PET-OMAD-S calculations in UPET 0.3.1 locate the strain along [100] under uniaxial stress that gives Ba2ZrTiO6 (P4/mmm) a density of 6.277 g/cm³, within 0.006 g/cm³. The setup permits calculations at -1.2, 0, +1.2 and +2.4 % and at no other settings.

The search begins at 0 %, which gives 6.237 g/cm³.

The current result is too low, and stretching a crystal usually lowers its density. The search therefore tries -1.2 % next and obtains 6.276 g/cm³. This meets the target: -1.2 % gives 6.276 g/cm³, after two runs.